Question: at which biaxial strain in the (10-10) plane does the mean nearest-neighbour distance of SiC (P3m1) reach 1.874 Å, within 0.002 Å? Calculations with EDIP in LAMMPS answer it. The calculations can be done at -1.5, -0.75, 0, +0.75 and +1.5 % and at no other setting.

The search begins at 0 %, with a result of 1.889 Å. Because stretching a crystal usually moves its atoms apart and the current value is too high, the next setting to try is -1.5 %. This yields 1.868 Å.

From the last two runs, a straight line puts the target at about -1.07 %. At -0.75 % the value is 1.878 Å. Neighbouring settings -1.5 % and -0.75 % bracket the target 1.874 Å. Both results miss the tolerance. So no available setting works. The nearest result belongs to -0.75 %: 1.878 Å. Interpolating linearly gives about -1.05 %.

All runs are collected below. They appear in the order in which they were made.

| strain (%) | mean nearest-neighbour distance (Å) |
|---|---|
| 0 | 1.889 |
| -1.5 | 1.868 |
| -0.75 | 1.878 |